Among 11 crystals with the spinel structure, a crystal with a band gap of 1.690 eV, within 0.200 eV, is sought. Each band gap comes from a PBE calculation in FLEUR MaX-R8.1, done one candidate after another. Before these calculations, all structures were relaxed with PBEsol. The table lists the mean atomic mass of each candidate, which is already known.

| candidate | mean atomic mass (u) |
|---|---|
| Al2CuSe4 | 62 |
| ZnIn2S4 | 60 |
| Mg2SnO4 | 33 |
| MgAl2S4 | 30 |
| Si2GeN4 | 26 |
| Mg2GeO4 | 26 |
| MgIr2O4 | 68 |
| AgMo2Te4 | 116 |
| Mg2SiO4 | 20 |
| Ga2CdO4 | 45 |
| ZnAl2O4 | 26 |

In earlier results for crystals with the spinel structure, crystals with a higher mean atomic mass mostly show a smaller band gap, and the candidates are chosen accordingly. First, MgAl2S4 is calculated, giving 2.549 eV. Since the result is too high, Ga2CdO4 is chosen for its higher mean atomic mass (45 u). It gives 1.797 eV. With the target of 1.690 eV met within the tolerance, this crystal is the one that was looked for.